The question here is at which share of Pt replaced by Pd the formation energy of Pt2SiGe (Pmc2_1) reaches -0.47 eV/atom, within 0.01 eV/atom. I answered it with PBE calculations in VASP. I could run the calculations only at the following settings: 0, 25, 50, 75 and 100 %.

At 50 %, the first calculation yielded -0.52 eV/atom. Too low a value and no indication of direction led to a second run, at 0 %, which yielded -0.55 eV/atom. Moving in that direction increased the distance from the target, so the next setting was 75 %, on the other side. It gave -0.51 eV/atom. Since the value moved toward the target but fell short, I went further, to 100 %, and obtained -0.47 eV/atom. Since this value lies within the tolerance, no further runs were needed, and the search took four runs in total.